The aim was to find the biaxial strain in the (001) plane that brings the band gap of Li2CN2 (I4/mmm) to 3.380 eV, within a tolerance of 0.010 eV, on the basis of LDA calculations carried out in VASP 6.6.1. Runs can be carried out only at -3, -1.5, 0, +1.5 and +3 %, with no intermediate settings.

The first run, at +3 %, gives 3.334 eV. With the first run placed at one end of the range of settings and its result too low, all remaining candidates lie on a single side. Among them, 0 % comes next, and it gives 3.428 eV. A straight line through the last two runs reaches the target at about +1.5 %. The nearest available setting is +1.5 %, which gives 3.379 eV. With this result inside the tolerance, the search stops, having taken three runs in total.